At what biaxial strain in the (0001) plane does the volume per atom of Ge2Sb2Te5 (P-3m1) reach 30.6 Å³, within 0.1 Å³? To be settled by rev-vdW-DF2 calculations in VASP. The available settings are -1.6, -0.8, 0, +0.8 and +1.6 %. No runs are possible between or beyond them.

Run 1, at 0 %, gives 30.1 Å³.

+1.6 % next, because the value is too low and stretching a crystal usually gives it more volume. Result: 30.6 Å³. Inside the tolerance, so search finished. Total: two runs.